Suppose we need Mg3TeC (Pm-3m) with a volume per atom of 17.97 Å³, within 0.04 Å³. Which biaxial strain in the (001) plane achieves this? Calculations with PET-OMat-S in UPET will tell. Calculations are available only at the following settings: -1.6, -0.8, 0, +0.8 and +1.6 %.

The first run, at 0 %, gives 18.15 Å³.
The value so far is too high. Because stretching a crystal usually gives it more volume, the next setting should lie on the side this indicates, so we try -1.6 %. It gives 17.78 Å³.
From a linear estimate based on the last two results, the target lies near -0.78 %. At -0.8 %, the closest setting, the result is 17.96 Å³.
With this result inside the tolerance, the search ends after three runs.